Question: what strain along [010] under uniaxial stress gives TaNi3 (Pmmn) a density of 12.425 g/cm³, within 0.008 g/cm³? Runs at several settings with EAM in LAMMPS answer it. Possible runs are restricted to the settings -3.6, -2.4, -1.2 and 0 %.

We start at -2.4 % and obtain 12.527 g/cm³.

Current value: too high. Because stretching a crystal usually lowers its density, the search moves toward 0 %. Result: 12.422 g/cm³. This meets the target: at 0 % the value is 12.422 g/cm³. The search took two runs.